Calculations with PBEsol in GPAW were made for one candidate after another, to find among 13 films that contain chromium one with a maximum atomic spin moment of 2.624 μB within 0.070 μB.

The following table gives the density of states near the Fermi level of the candidates, as found in earlier calculations.

```
candidate	crystal structure	film	DOS within 0.2 eV of the Fermi level (states/eV per atom)
CrB(001)	–	9 Å, Cr at the surface	0.8
CrRu2Si(110)	Heusler	8.3 Å	0.9
Nb5Mn3Cr2(010)	–	11 Å, Cr at the surface	1.1
CrAlCo2(110)	Heusler	4.0 Å	1.1
NbCrSi4(0001)	–	9 Å, Cr at the surface	0.7
Cr2AlAs(100)	P2_1	14.0 Å	0.8
Cr2SbTe(11-20)	P-6m2	8.0 Å	0.6
HfTaCrN3(010)	Imm2	6.5 Å	0.4
Nb2MnCrP2(100)	Pmn2_1	5.3 Å	0.9
Cr2AlB2(100)	Cmmm	4.4 Å	0.8
CrO2(100)	P4_2/mnm	6.6 Å	0.4
ZrCrN2(110)	P4/mmm	6.6 Å	0.3
CrPtTe2(11-20)	P-3m1	8.4 Å	0.7
```

Earlier results for films that contain chromium had shown that those with a higher density of states near the Fermi level mostly had a smaller maximum atomic spin moment. This guided the choice of candidates.

The first candidate was Nb5Mn3Cr2(010), with a maximum atomic spin moment of 1.458 μB. Since the value was below the target, the search moved to a lower density of states near the Fermi level with CrB(001), at 0.8 states/eV per atom, which gave 1.216 μB. CrB(001) did not follow the expected trend. Its result lay further from the target, showing that more than the density of states near the Fermi level mattered, and the search continued from there. Since the value was below the target, the search moved to a lower density of states near the Fermi level with HfTaCrN3(010), at 0.4 states/eV per atom, which gave 2.643 μB. The result matched the target of 2.624 μB within the tolerance, so this crystal was the one sought.